The search described here concerns the biaxial strain in the (0001) plane at which the volume per atom of Ta3AlC2 (P6_3/mmc) attains 12.93 Å³, allowing a deviation of 0.02 Å³. It relies on calculations with PET-OMAD-S, run in UPET. Only the settings -1, 0, +1 and +2 % are accessible to calculation.

The first run, at 0 %, gives 13.08 Å³. It is known that stretching a crystal usually gives it more volume. As the value at this stage is too high, the search proceeds to -1 %, which gives 12.92 Å³. With this result the target of 12.93 Å³ is met within the tolerance, and the search is complete. The exact target of 12.93 Å³ would, according to interpolation between the runs, be attained at about -0.94 %.